The aim is a volume per atom of 29.8 Å³ for CsFeS2 (Immm), within 0.1 Å³, by changing the biaxial strain in the (001) plane. Each setting was calculated with SevenNet-0, using SevenNet. Since the calculations can only be done at -3, -1.5, 0, +1.5 and +3 %, the question really comes down to which of these settings gets closest.

I started at 0 %, which gives 29.5 Å³. The current result is too low, and stretching a crystal usually gives it more volume. Putting those two together, the next setting to try was +3 %. It gave 30.6 Å³.

The last two points, joined by a straight line, hit the target at about +0.8 %. The nearest setting to that is +1.5 %, which comes out at 30.0 Å³. The search ends without a match. The target of 29.8 Å³ falls between the results for the neighbouring settings 0 % and +1.5 %, and both miss it by more than the tolerance. +1.5 % comes closest, with 30.0 Å³. Interpolating linearly, the target would be reached at roughly +0.9 %.